The band gap of crystals that contain scandium: locating a target value

Exercise: which of 15 crystals that contain scandium has a band gap of 3.4 eV, within 0.1 eV? The band gap is calculated with PBE in GPAW, one candidate at a time.

The table lists the formation energy for each candidate. These values come from earlier calculations.

| candidate | formation energy (eV/atom) |
|---|---|
| ScIn3Fe2S8 (R-3m) | −0.697 |
| ScNbPb2O6 (Amm2) | −2.298 |
| LuScAl2O6 (P3m1) | −3.019 |
| Sc2AlAs3 (Immm) | −0.909 |
| KScTaBiO6 (P4mm) | −2.165 |
| Ba2ScTaS6 (R-3) | −1.702 |
| YSc2Al2InN6 (C2) | −1.102 |
| Sc2Ag2Sn (P4/mbm) | −0.372 |
| ScB2 (P6/mmm) | −0.850 |
| ScGaCu2O4 (P-3m1) | −1.816 |
| YSc3Al2N6 (Cm) | −1.468 |
| ScAl2P3 (P-6m2) | −0.699 |
| ScPb3Se4 (Pm-3m) | −0.676 |
| ScInO3 (R32) | −2.507 |
| ScTaO4 (Cmc2_1) | −3.052 |

Among crystals that contain scandium, a higher formation energy mostly goes with a smaller band gap. This is known from earlier results, and it guides our choice.

We start with YSc2Al2InN6. The result is 1.5 eV.

The value falls short of the target. Next is ScNbPb2O6, with a lower formation energy, namely −2.298 eV/atom. The calculation gives 2.9 eV.

A linear estimate from the last two results gives a formation energy of about −2.725 eV/atom. Among the crystals left, ScInO3 is nearest, at −2.507 eV/atom. There we get 2.8 eV.

The value for ScInO3 went away from the target. The formation energy is clearly not the only factor. The search continues. We are too low. A crystal with a lower formation energy should help. LuScAl2O6 has −3.019 eV/atom and gives 2.6 eV.

For LuScAl2O6 the value moved the wrong way. The rule of thumb fails here. The formation energy alone does not decide the result. We continue. We are too low. A crystal with a lower formation energy should help. ScTaO4 has −3.052 eV/atom and gives 3.4 eV.

This matches the target of 3.4 eV, so this crystal is the answer.